### LiNbO2 (P6_3/mmc): determination of the pressure required for a specified lattice parameter a

The task is to find the pressure at which the lattice parameter a of LiNbO2 (P6_3/mmc) reaches 2.9065 Å, to within 0.0010 Å. Calculations with PBE+SOC in the unnamed code are used to answer it. Calculations can only be run at the following settings: 0, 1.5, 3 and 4.5 GPa.

Starting at 1.5 GPa, the value obtained is 2.9133 Å.

Because pressure usually shortens the lattice parameters, a value that is too high points towards 3 GPa. That setting is run next and yields 2.9066 Å.

That lies within tolerance, and no further runs are needed.